# Screening crystals of the Cu3Au type for a given bulk modulus

This section describes a search among 10 crystals of the Cu3Au type for a bulk modulus of 47.7 GPa, within a tolerance of 8.0 GPa. Each candidate was calculated in turn with MACE-MPA-0 as implemented in MACE.

From earlier calculations, the mean nearest-neighbour distance of each candidate is known. We list these values here.

| candidate | mean nearest-neighbour distance (Å) |
|---|---|
| InIr3 | 2.816 |
| Pd3Ir | 2.765 |
| MgPb3 | 3.461 |
| NiPt3 | 2.745 |
| Ac3La | 3.941 |
| CeZr3 | 3.258 |
| MgGa3 | 2.979 |
| NbRu3 | 2.772 |
| PdMo3 | 2.806 |
| ZnNi3 | 2.531 |

Earlier results for crystals of the Cu3Au type show that those with a larger mean nearest-neighbour distance mostly have a lower bulk modulus. We use this to guide the choice of candidates.

A first calculation for NbRu3 gives 247.9 GPa. Too high a value calls for a larger mean nearest-neighbour distance. The next candidate is MgPb3, at 3.461 Å, and it gives 40.1 GPa. The search is complete: this is the crystal being looked for.